Calculations with PBE in VASP 6.6.1 were used to find the biaxial strain in the (001) plane giving Sc2AlIn3N6 (Cm) a minimum direct gap of 1.442 eV, within 0.002 eV. Runs were possible only at the following settings: -3.6, -2.4, -1.2 and 0 %.

The first run, at 0 %, gave 1.278 eV. With the first run already at the end of the available settings and its result too low, only one side was left to search. The run at -2.4 % followed and gave 1.435 eV. The direction was right but the step too short. The next run, at -3.6 %, gave 1.441 eV. That met the target of 1.442 eV within the tolerance, so the search stopped.